The minimum direct gap was to come to 0.23 eV, within 0.05 eV, for one of 10 films with (010) faces. The candidates were calculated singly with PBEsol in VASP.

The candidates, with their mean nearest-neighbour distance from earlier calculations, were as follows.

| candidate | crystal structure | film | mean nearest-neighbour distance (Å) |
|---|---|---|---|
| Ga2InP3(010) | Imm2 | 17.7 Å | 2.372 |
| ZrHf2O6(010) | – | 8 Å, Zr at the surface | 2.011 |
| Zn5SeS4(010) | Cm | 5.7 Å | 2.281 |
| Mg2SeS(010) | Pmmn | 16.0 Å | 2.600 |
| Al4SbAs2P(010) | Cm | 4.1 Å | 2.390 |
| Al6SbAs3P2(010) | Cm | 12.1 Å | 2.409 |
| Na2SO4(010) | Fddd | 4.9 Å | 1.730 |
| Al2GaSb3(010) | Imm2 | 13.0 Å | 2.659 |
| SrCaSn(010) | Pnma | 10.3 Å | 3.174 |
| AlIn4Sb3As2(010) | Cm | 4.5 Å | 2.600 |

For films with (010) faces, a larger mean nearest-neighbour distance had mostly gone with a smaller minimum direct gap in earlier results, and this was used to decide which candidate to try. The search began with Na2SO4(010), which gave 4.61 eV. Too high, so the search moved to a larger mean nearest-neighbour distance, choosing SrCaSn(010) at 3.174 Å. It gave 0.25 eV. This crystal met the target within the tolerance, so the search ended here.